At which pressure does the density of RbLiTa2O6 (R32) reach 7.29 g/cm³, within 0.05 g/cm³? We answered this with calculations using PET-MAD-S 1.6 in UPET. The available runs are restricted to 0, 5, 10 and 20 GPa, and intermediate settings were not computed.

The search began at 20 GPa, where the value is 8.27 g/cm³. So far the result is too high. Because pressure raises the density, the search continued with 5 GPa and obtained 7.61 g/cm³.

By a linear estimate from the last two results the target lies near -2.3 GPa, so the next run was at 0 GPa, the closest available, giving 7.32 g/cm³. The result falls within the tolerance, so no further runs are needed. In total the search took three runs.